We wish to know the biaxial strain in the (001) plane at which the mean nearest-neighbour distance of ZrHfNb2O8 (Amm2) comes to 2.044 Å, give or take 0.002 Å. Calculations with PET-MAD-S 1.6, carried out in UPET, will settle the question. We are restricted to the settings -2, -1, 0, +1 and +2 %, since runs are possible at these and at no others.

At 0 % the calculation gives 2.053 Å. It is known that stretching a crystal usually moves its atoms apart. With the present result too high, that points us towards −2 %, and the calculation there gives 2.034 Å. A linear estimate from the last two runs puts the target at roughly −0.9 %. The nearest setting we can use is −1 %, and there the result is 2.044 Å. This meets the target of 2.044 Å within the tolerance, and the search ends after three runs.